Which of the crystals of four elements has the minimum direct gap we want

Out of 10 crystals of four elements, we look for one with a minimum direct gap of 2.281 eV, within 0.100 eV, and compute the minimum direct gap one candidate at a time with r2SCAN+rVV10 in the unnamed code.

We already know the mean atomic mass of every candidate, so we list it here:

| candidate | structure | mean atomic mass (u) |
|---|---|---|
| KY2CuS4 | Cmcm | 51.09 |
| AlGa2SbAs2 | Pm | 73.01 |
| TiZn2PbO6 | R3 | 48.18 |
| Sn3TeSeS | P3m1 | 99.13 |
| ZrGePb2O6 | Amm2 | 67.42 |
| Sr2ZrGeO6 | Amm2 | 43.51 |
| GaAsP2S6 | R3 | 39.90 |
| ZrTiPb2O6 | I4mm | 64.95 |
| ScGe2SbSe5 | P3m1 | 78.54 |
| In6SbAs2P3 | P31m | 87.79 |

For crystals of four elements, earlier results tell us something useful: when the mean atomic mass is higher, the minimum direct gap is mostly smaller. So we let the mean atomic mass steer the search. Our first calculation, for AlGa2SbAs2, gives a minimum direct gap of 0.657 eV. That lands too low. We choose Sr2ZrGeO6, which has a lower mean atomic mass of 43.51 u, and get 3.628 eV. We take a linear estimate through the last two results: a mean atomic mass of about 56.88 u. The best match left is KY2CuS4, at 51.09 u, which gives 1.242 eV. The linear estimate from our last two results points to a mean atomic mass of about 47.79 u. We take TiZn2PbO6, nearest at 48.18 u, and get 2.151 eV. So here is where the search ends. The results so far and the rule we follow put the mean atomic mass we want between 43.51 u and 48.18 u, but none of the untried candidates falls in that window. The closest we get is TiZn2PbO6's, at 2.151 eV.